### Finding a target ionisation energy among films that contain antimony

To find, among 10 films that contain antimony, the one with an ionisation energy of 4.534 eV, within 0.020 eV, I calculated the candidates one by one using PBEsol in VASP 6.6.1. For each candidate, the mean nearest-neighbour distance is known from earlier calculations. Here they are:

```
candidate          crystal structure    film  mean nearest-neighbour distance (Å)
AlGaInBiSb4(100)                 I-4   6.4 Å                                2.703
Al2Ga3Sb3As2(010)                 Cm   4.2 Å                                2.475
In3SbPN(11-20)                  P3m1   6.1 Å                                2.382
SrHfBiSb(11-20)                  R3m   8.5 Å                                2.926
LiSbBr2F2(100)                Pmn2_1   5.9 Å                                2.171
AlSb(11-20)                 wurtzite   6.5 Å                                2.653
In5BiSb4(11-20)                  R3m   4.6 Å                                2.798
BSb(110)                 zinc blende   9.2 Å                                2.234
In5SbAs3P(11-20)                 R3m   6.5 Å                                2.624
InSb(110)                zinc blende  13.8 Å                                2.814
```

Since earlier results for films that contain antimony show that a larger mean nearest-neighbour distance mostly comes with a lower ionisation energy, I let this guide the choice.

1. For In5SbAs3P(11-20), the first one I calculated, the result was 4.916 eV.
2. Being too high, the result pointed to a crystal with a larger mean nearest-neighbour distance. That was In5BiSb4(11-20), at 2.798 Å, with a result of 4.724 eV.
3. To bring the value down, the next candidate needed a larger mean nearest-neighbour distance, so I took SrHfBiSb(11-20) (2.926 Å), which gave 3.737 eV.
4. The last two results, joined by a straight line, point to a mean nearest-neighbour distance of about 2.823 Å. Among the remaining crystals InSb(110) is closest, with 2.814 Å, and it gave 4.534 eV.

That matches 4.534 eV, so this crystal is the one the search was after.